The question is which of 8 crystals that contain aluminium has a minimum direct gap of 0.5 eV, within 0.1 eV. I calculate the minimum direct gap with PBE+D3 in VASP, one candidate at a time. All structures used here had already been relaxed with PBE.

The table below gives the known mean atomic mass of each candidate.

```
candidate          mean atomic mass (u)
Al2AsP (P-4m2)                     40.0
Al3As2P (P3m1)                     43.6
AlGa3In2N6 (Pm)                    45.8
Al5AsP4 (I-4m2)                    33.4
AlGa2As3 (P3m1)                    65.2
Al6Sb3As2P (P31m)                  59.0
AlGaCu2S4 (I-4)                    44.0
AlGa2P3 (Imm2)                     43.2
```

Earlier results for crystals that contain aluminium show that those with a higher mean atomic mass mostly have a smaller minimum direct gap. This relation guides the choice among the candidates.

Starting with Al6Sb3As2P, I obtain a minimum direct gap of 0.3 eV. That is too low, so the next candidate should have a lower mean atomic mass. I chose AlGa3In2N6, whose mean atomic mass is 45.8 u. It gives 0.5 eV. This crystal meets the criterion, so I stopped after two runs.